The task is to find, among 11 crystals of three elements, one with a mean nearest-neighbour distance within 0.0200 Å of 2.0554 Å. Each candidate requires a separate MACE-MPA-0+D3(BJ) calculation in MACE 0.3.16. Known mean atomic mass of the candidates:

```
candidate  structure  mean atomic mass (u)
NiIBr            R3m                    88
Hf4Se7S           Cm                   108
In2TeSe        P-3m1                   109
Sr3ZnO4        Pm-3m                    49
SrCa3O4         C2/m                    34
KLiO2       P6_3/mmc                    20
ScBiO3           R3c                    60
Hf2GeO6         C222                    58
NaTaO3          Pnma                    50
Ag5I2F3         Immm                    85
GaBAs2           R3m                    58
```

The choice is guided by earlier results for crystals of three elements, in which a higher mean atomic mass was mostly accompanied by a larger mean nearest-neighbour distance. Calculation begins with Sr3ZnO4, which gives 2.4998 Å. The result exceeds the target. The next candidate has a lower mean atomic mass: KLiO2 (20 u), giving 2.0415 Å. The tolerance is met, and this crystal is the one looked for. The search took two runs.